### RbCdF3 (cubic perovskite): biaxial strain in the (110) plane needed for a given mean nearest-neighbour distance

At which biaxial strain in the (110) plane does the mean nearest-neighbour distance of RbCdF3 (cubic perovskite) reach 2.3875 Å, within 0.0020 Å? CHGNet 0.3.0+D3(BJ) calculations in the chgnet package answer this. The answer is limited to the computed settings, which are -2.25, -1.5, -0.75 and 0 %.

The search begins at 0 % with a result of 2.4225 Å.

The value so far is too high. Since stretching a crystal usually moves its atoms apart, the next run uses -0.75 %, which gives 2.4114 Å.

By linear estimate from the last two runs, the target lies near -2.36 %. The run at -2.25 %, the closest setting available, gives 2.3885 Å.

The result lies within the tolerance, and the search stops here.

Below is a list of all runs, in the order in which they were made.

| strain (%) | mean nearest-neighbour distance (Å) |
|---|---|
| 0 | 2.4225 |
| -0.75 | 2.4114 |
| -2.25 | 2.3885 |